## Search for a specified Young's modulus among crystals of space group Pm

This memo describes a search among 8 crystals of space group Pm for one with a Young's modulus of 78.4 GPa, within 2.0 GPa. Candidates are calculated one by one with SevenNet-0+D3(BJ) in SevenNet. Earlier calculations provide the mean nearest-neighbour distance for each candidate. These values are given in the following table.

| candidate | mean nearest-neighbour distance (Å) |
|---|---|
| W4Te3S5 | 2.49 |
| Mg3Zn4CdO8 | 1.99 |
| Bi4Sb4Te5SeS6 | 2.81 |
| Al3GaB2P6 | 2.14 |
| Al8As3P5 | 2.38 |
| CaHfTiPbO6 | 2.03 |
| In8As3P5 | 2.56 |
| AlGaBP3 | 2.14 |

For crystals of space group Pm, earlier results indicate that the Young's modulus is mostly lower where the mean nearest-neighbour distance is larger. This trend is used to select the next candidate. The initial candidate is Mg3Zn4CdO8, which gives 101.9 GPa. The result lies above the target, so Al3GaB2P6 is taken next because of its larger mean nearest-neighbour distance of 2.14 Å. It gives 95.1 GPa. Drawing a straight line through the two most recent results gives a mean nearest-neighbour distance of roughly 2.51 Å. Among those left, W4Te3S5 (2.49 Å) is nearest and yields 41.1 GPa. With the result too low, a candidate with a smaller mean nearest-neighbour distance is selected, namely Al8As3P5 at 2.38 Å. It yields 84.5 GPa. The search is closed without a match. Based on the results obtained and the rule used to guide the search, the desired crystal should have a mean nearest-neighbour distance between 2.38 Å and 2.49 Å, but none of the remaining candidates falls in that range. The closest result was that of Al8As3P5, at 84.5 GPa.